For ZrTi (CsCl type), the pressure is varied until the density comes within 0.040 g/cm³ of 6.319 g/cm³. All runs use EAM in LAMMPS 22 Jul 2025. Calculations can be run at 0, 5, 10 and 15 GPa and at no other settings.

The search starts at 0 GPa. The result there is 5.731 g/cm³. The last result was too low. The choice of the next setting follows from the fact that pressure raises the density. That setting is 10 GPa. It yields 6.194 g/cm³. The last two points, joined by a straight line, meet the target at about 12.7 GPa. The closest setting on offer is 15 GPa. There the value is 6.392 g/cm³. The target of 6.319 g/cm³ is bracketed by 10 GPa and 15 GPa. These are adjacent settings. Neither result lies within the tolerance. 15 GPa gives the closest value, 6.392 g/cm³. On a straight line between the two, the target is reached at about 13.2 GPa.

The following table collects the runs discussed above, from first to last.

```
pressure (GPa)  density (g/cm³)
0                         5.731
10                        6.194
15                        6.392
```